At which biaxial strain in the (001) plane does the minimum direct gap of HBr (Cmc2_1) come to 4.440 eV, within 0.006 eV? I settle this with rev-vdW-DF2 calculations in VASP 6.6.1. The protocol allows runs at -2.4, -1.2, 0, +1.2 and +2.4 % and at no other settings.

At 0 %, the first calculation yields 4.428 eV. With the value below the target and only one run done, I probe at −1.2 %. The result is 4.396 eV. The last step went the wrong way, so I go to +1.2 %, on the other side. It gives 4.459 eV. No available setting meets the tolerance. The target of 4.440 eV lies between the results for 0 % and +1.2 %, which are neighbouring settings, but neither result is close enough. The closer of the two is 0 %, at 4.428 eV. A straight line between the two results reaches 4.440 eV at about +0.5 %.